## Choice of pressure for a target basal-plane product of resistivity and mean free path of Ti (hcp)

We search for the pressure that brings the basal-plane product of resistivity and mean free path of Ti (hcp) to 12.237 ×10⁻¹⁶ Ω m², within 0.010 ×10⁻¹⁶ Ω m², using PBEsol calculations in the unnamed code. Runs can be made at 0, 1.5, 3 and 4.5 GPa and at no other settings.

Starting at 0 GPa, the result is 12.312 ×10⁻¹⁶ Ω m². With the value of the first run too high at the extreme setting, the search can proceed in one direction only. It continues with 1.5 GPa, giving 12.236 ×10⁻¹⁶ Ω m². The result meets the target of 12.237 ×10⁻¹⁶ Ω m² within tolerance, so the search stops here, after two runs. Exactly 12.237 ×10⁻¹⁶ Ω m² corresponds, by interpolation, to about 1.48 GPa.